For TaWC2 (P4/mmm), the biaxial strain in the (001) plane is varied until the volume per atom reaches 10.888 Å³ within 0.030 Å³. Each run is a PBE calculation in CP2K 2026.2. At present, the runs are limited to -1.2, 0, +1.2 and +2.4 %.

The first run, at 0 %, gives 10.688 Å³. It is known that stretching a crystal usually gives it more volume. With the current value too low, the next setting is +2.4 %, and it gives 11.123 Å³. A straight line through the last two runs reaches the target at about +1.1 %. The nearest available setting is +1.2 %, which gives 10.903 Å³. With the target of 10.888 Å³ met within the tolerance, the search ends.